Which of the crystals of four elements had the minimum optical phonon frequency we wanted

Here the task was to find, among 13 crystals of four elements, a crystal with a minimum optical phonon frequency of 59.28 cm⁻¹ (tolerance 3.00 cm⁻¹). We worked through them one by one with PET-OMat-S calculations in UPET.

The table below gave the bulk modulus for every candidate, taken from earlier calculations.

| candidate | structure | bulk modulus (GPa) |
|---|---|---|
| ZrHf2Cr3N6 | Amm2 | 216.65 |
| Li2La2GaSi2 | Cmc2_1 | 55.95 |
| Mg5HgTeSe5 | P3m1 | 42.08 |
| AlInCo4B4 | Cmmm | 190.49 |
| AlIn2As2P5 | R3m | 54.81 |
| ZrMnInAu | P4mm | 96.86 |
| YRh2ReSi2 | Cmmm | 180.66 |
| HfCrW2N2 | P4mm | 288.52 |
| LaGe2BiO6 | R-3m | 62.20 |
| VW2MoSi8 | P4/mmm | 199.31 |
| Mn6Ga2CN | P4/mmm | 156.71 |
| Na3YMgSe4 | P-43m | 36.84 |
| Al2Ga3Bi2Sb3 | R3m | 40.06 |

Among crystals of four elements, earlier results showed a higher bulk modulus mostly going with a higher minimum optical phonon frequency, and that guided which candidate we picked.

We picked Mg5HgTeSe5 to start with, and it came out at 21.26 cm⁻¹. To bring the value up, the next pick had a higher bulk modulus. It was Mn6Ga2CN, whose bulk modulus was 156.71 GPa, and the result was 112.78 cm⁻¹. A straight line through the last two results put the target at a bulk modulus of about 89.70 GPa. Of the crystals left, ZrMnInAu came nearest, with 96.86 GPa, and it gave 82.17 cm⁻¹. Joining the last two results with a straight line, we put the target at a bulk modulus of roughly 52.10 GPa. We took AlIn2As2P5, the closest one left at 54.81 GPa, and got 41.02 cm⁻¹. We drew a straight line through the last two points, which hit the target at a bulk modulus of about 73.47 GPa. The closest remaining candidate was LaGe2BiO6 (62.20 GPa), and it came out at 62.91 cm⁻¹. It was too high, so we went for a crystal with a lower bulk modulus. That was Li2La2GaSi2, at 55.95 GPa, and it came out at 58.62 cm⁻¹. That matched 59.28 cm⁻¹, which made this the crystal we had been after.